## Lattice parameter c of PtSi (Pnma) against share of Si replaced by Pb, aiming for a target value

The question is at what share of Si replaced by Pb the lattice parameter c of PtSi (Pnma) reaches 5.930 Å, to within 0.010 Å. It is answered by calculations with HSE06 in the unnamed plane-wave code. Only 0, 6.25, 12.5 and 25 % are on offer as run settings.

First run at 25 %: 6.213 Å. As the opening run used the end-most setting and the result was too high, the search can only go one way from here. 6.25 % gave 5.984 Å.

On a straight line through the last two results, the target would lie at about 1.8 %. The nearest setting to hand is 0 %. It gives 5.931 Å. This meets the target of 5.930 Å to within the tolerance, and the search ends.